For NbSiC2 (R3m), the volume per atom should come to 12.09 Å³, within 0.01 Å³, and the task is to find the strain along [1-100] under uniaxial stress that does this. Calculations are made with PBEsol in GPAW 26.7.0. For reference, the settings that can be run are -1.5, -0.75, 0, +0.75 and +1.5 %. Values in between cannot be computed directly.

Starting at +0.75 %, the calculation gives 12.18 Å³.

So far the result is too high. It is known that stretching a crystal usually gives it more volume. That points to -0.75 % as the next setting, and it gives 12.08 Å³.

The target of 12.09 Å³ is now met within the tolerance, so the search ends after two runs.

By interpolation, the value would be exactly 12.09 Å³ near -0.600 %.